On the share of Be replaced by Mg required for a given band gap of BeTe (zinc blende)

The question considered here is which share of Be replaced by Mg gives BeTe (zinc blende) a band gap of 2.242 eV, to within 0.004 eV. It is answered with PBEsol calculations carried out in GPAW. These calculations start from structures that had already been relaxed with r2SCAN. The set of settings at which calculations were possible is limited to 0, 25, 75 and 100 %.

At 75 %, the initial run yields 2.232 eV.

As the value is too low and the direction of change is not yet known, a further calculation is performed at 0 %. It gives 2.947 eV.

The results at 0 % and 75 % lie on either side of the target, so the next run is placed between them, at 25 %. It gives 2.241 eV.

With this result inside the tolerance, the search is complete after three runs.